For TaCr2WP4 (Amm2) we seek the pressure that brings its volume per atom to 13.12 Å³, allowing a tolerance of 0.03 Å³. The calculations are run with rSCAN in VASP 6.6.1. Only the settings 0, 3, 6 and 9 GPa can be computed. Intermediate values are not available.

The first run, at 0 GPa, gives 13.64 Å³.
As the current value is too high and pressure lowers the volume per atom, the search moves to 6 GPa. This gives 13.28 Å³.
A straight line through the last two runs reaches the target at about 8.7 GPa. The nearest available setting is 9 GPa, which gives 13.12 Å³.
This is within the tolerance, so the search stops here.